**Screening crystals of four elements for a target effective hole mass**

Among 10 crystals of four elements, the aim is to find one whose effective hole mass is 2.1 mₑ, within 0.1 mₑ. Each candidate is calculated in turn with LAK using VASP 6.6.1. Before these calculations, the structures were relaxed with a different method, PBE. Earlier calculations give the minimum direct gap of each candidate, as listed below.

| candidate | minimum direct gap (eV) |
|---|---|
| Ga4In2As3P3 (P3m1) | 0.381 |
| InAgPCl (P3m1) | 1.524 |
| BiSbAs2O10 (P-1) | 1.478 |
| MgHgTeSe (R3m) | 0.641 |
| Rb2Sr2I3Cl3 (Pmmm) | 4.118 |
| Sc4Al2GaN7 (I4mm) | 0.951 |
| HfTiPb2O6 (R3m) | 3.338 |
| LaScAl2O6 (P3m1) | 3.814 |
| KLaTi2O6 (Amm2) | 3.145 |
| Sr2HfPbO6 (P4/m) | 2.012 |

The choice is guided by a trend seen in earlier results for crystals of four elements: those with a larger minimum direct gap mostly show a larger effective hole mass.

The calculation for HfTiPb2O6, the first candidate, gives 0.7 mₑ.

To bring the value up, a crystal with a larger minimum direct gap is chosen: Rb2Sr2I3Cl3, at 4.118 eV. It gives 2.1 mₑ.

With this result the target is met, and the search among the crystals is complete.